## Finding the biaxial strain in the (0001) plane that gives NbVC2 (P-6m2) the right density

This search looks for the biaxial strain in the (0001) plane that brings the density of NbVC2 (P-6m2) to 6.95 g/cm³, to within 0.02 g/cm³, using PBE in GPAW 26.7.0. Because runs can only be performed at -4.5, -3, -1.5 and 0 %, the question comes down to choosing among these settings.

The search begins at −1.5 %, where the result is 6.80 g/cm³.

It is known that stretching a crystal usually lowers its density. Since the value found so far is too low, the search shifts accordingly to −3 %, where the result is 6.96 g/cm³. This is within the tolerance of the target value, so no further runs are needed.